Using rSCAN as run in VASP 6.6.1, calculations are performed for P3N5 (Imm2) at several values of the biaxial strain in the (001) plane until its density lies within 0.010 g/cm³ of 3.808 g/cm³. For this question, the available settings are -3.6, -2.4, -1.2 and 0 %. Runs at any setting in between cannot be made.

The search begins at 0 %, where the result is 3.651 g/cm³.

So far the value is too low. Since stretching a crystal usually lowers its density, the next setting should lie on the side that corrects this, and −1.2 % was chosen. It gave 3.725 g/cm³.

A linear estimate from the last two points puts the target at roughly −2.5 %. The next run is therefore made at −2.4 %, the nearest available setting, and gives 3.801 g/cm³.

This is within the tolerance, and the search ends here after three runs.